**Finding the biaxial strain in the (0001) plane that gives Ti3Al (P6_3/mmc) the wanted volume per atom**

For Ti3Al (P6_3/mmc), we search for the biaxial strain in the (0001) plane that gives a volume per atom of 16.25 Å³, within 0.03 Å³. Each run uses MACE-MPA-0 in MACE. Only -2.25, -1.5, -0.75 and 0 % are available as settings for the runs.

Our first run uses 0 % and returns 16.60 Å³. The current value is too high. Physics tells us that stretching a crystal usually gives it more volume. On that basis we pick −0.75 % next and get 16.43 Å³. The linear estimate from the last two runs points to about −1.54 %, so we run the nearest setting, −1.5 %, and get 16.27 Å³. With this result inside the tolerance, the search is complete.